Target: a volume per atom of 14.52 Å³, within 0.90 Å³, among 15 crystals of space group I-4. Each candidate is calculated in turn with MACE-MPA-0 in MACE. Listed below is the mean atomic mass of each candidate, known beforehand.

| candidate | mean atomic mass (u) |
|---|---|
| HfWS4 | 81.8 |
| ScNbGe2O8 | 34.3 |
| AlAgSnTe4 | 109.1 |
| BaZrHfPbO6 | 71.0 |
| Ga2CdTe4 | 108.9 |
| GaCd2AgO4 | 58.3 |
| AlGaTe5 | 105.0 |
| AgMo2BiO8 | 53.1 |
| AlCuHg2Se4 | 100.9 |
| AlIn2BN4 | 40.4 |
| Pd16SbPI2 | 105.5 |
| NiCu2SnS4 | 54.1 |
| ZnAg2SnS4 | 66.0 |
| Al2CdTe4 | 96.7 |
| TiZnCu2S4 | 46.1 |

Previous results for crystals of space group I-4 indicate that a higher mean atomic mass mostly comes with a larger volume per atom. Candidates were chosen with this in mind.

AlGaTe5 is calculated first. Its volume per atom comes out as 32.92 Å³. The value lies above the target. A lower mean atomic mass is therefore sought, and AgMo2BiO8, at 53.1 u, gives 14.05 Å³. The target of 14.52 Å³ is met by this crystal. The search is complete after two runs.